### Finding the pressure that gives AlB3As2N6 (P3m1) a target lattice parameter a

Which pressure brings the lattice parameter a of AlB3As2N6 (P3m1) to 2.6411 Å, within 0.0010 Å? The answer is sought with GFN1-xTB in tblite 0.8.0. Calculations are available only at the following settings: 0, 2, 4, 6 and 8 GPa.

Starting at 4 GPa, the run gives 2.6475 Å. The value so far is too high. Since pressure usually shortens the lattice parameters, the next run moves to 8 GPa, which gives 2.6359 Å. From the last two runs, a linear estimate gives about 6.2 GPa. The closest available setting, 6 GPa, yields 2.6416 Å. Here the result meets the tolerance, and the search ends.

For reference, the runs are repeated below in the sequence in which they were performed.

| pressure (GPa) | a (Å) |
|---|---|
| 4 | 2.6475 |
| 8 | 2.6359 |
| 6 | 2.6416 |